### Adjusting the biaxial strain in the plane normal to [001] to obtain a given shortest interatomic distance in BeSe (zinc blende)

To find the biaxial strain in the plane normal to [001] for which the shortest interatomic distance of BeSe (zinc blende) is 2.208 Å (within 0.002 Å), I ran a series of PBEsol calculations in the unnamed code. Only -3, -2.5, -2, -1.5, -1, 0, +0.5, +1, +1.5, +2, +2.5 and +3 % can be used as settings.

Starting at 0 %, I obtain 2.221 Å. The value so far is too high. Since stretching a crystal usually moves its atoms apart, I moved to -2 %, which gave 2.203 Å. A linear estimate from the last two points gives about -1.44 %, so I chose the nearest available setting, -1.5 %. This yields 2.208 Å. This is within the tolerance of the target, so I stopped the search here.

For reference, all of these runs are collected in the following table in the order I made them.

| strain (%) | shortest distance (Å) |
|---|---|
| 0 | 2.221 |
| -2 | 2.203 |
| -1.5 | 2.208 |